Runs with PBE in Quantum ESPRESSO 7.5 are used to find a crystal with a density of 13.37 g/cm³, within 0.20 g/cm³. There are 9 crystals that contain platinum to choose from, and they are calculated one at a time. Each candidate appears below with its known mean atomic mass.

| candidate | mean atomic mass (u) |
|---|---|
| ZrPt (CsCl type) | 143 |
| TiCoPt2Si4 (Pm) | 76 |
| Li2Pt (P6/mmm) | 70 |
| PtRh (P4/mmm) | 149 |
| PdPtSi2 (Pmn2_1) | 89 |
| Ni2CuPt (P-6m2) | 94 |
| Co2PtRuSi8 (R3m) | 53 |
| AlCoCuPt (P4mm) | 86 |
| Pt3Ge2 (Cmcm) | 146 |

Within crystals that contain platinum, the density is mostly higher where the mean atomic mass is higher. This rule from earlier results directs the search. The first run is for Li2Pt. It gives 8.52 g/cm³. Too low a value calls for a higher mean atomic mass. The next candidate is ZrPt, at 143 u. The result is 12.63 g/cm³. The target is higher than this. A higher mean atomic mass is needed. PtRh, with 149 u, yields 16.71 g/cm³. The straight line through the last two results points to a mean atomic mass of about 144 u. The next candidate is Pt3Ge2, at 146 u. Its value is 14.63 g/cm³. The search ends without a match. The results so far place the wanted mean atomic mass between 143 u and 146 u. None of the untried candidates has a mean atomic mass in that range. The closest result is that of ZrPt, at 12.63 g/cm³. The search used four runs in total.